For BaFeO3 (cubic perovskite), the strain normal to the plane depends on the biaxial strain in the (001) plane. The aim is to find the setting that gives 0.6 % within a tolerance of 0.1 %, and PBEsol calculations in VASP 6.6.1 are used for this. The settings at which a calculation may be performed are restricted to -1, -0.5, +0.5 and +1 %.

The search is begun at -0.5 %, where 0.4 % is found.

It is known that a crystal that is stretched in a plane usually gets thinner across it. With the current value too low, the setting is therefore moved to -1 %, and 0.9 % is obtained. The target of 0.6 % cannot be met with the available settings. It falls between the results for the adjacent settings -1 % and -0.5 %, neither of which is close enough. The setting -0.5 % is the nearest, with 0.4 %. By straight-line interpolation, the target would be reached at about -0.70 %.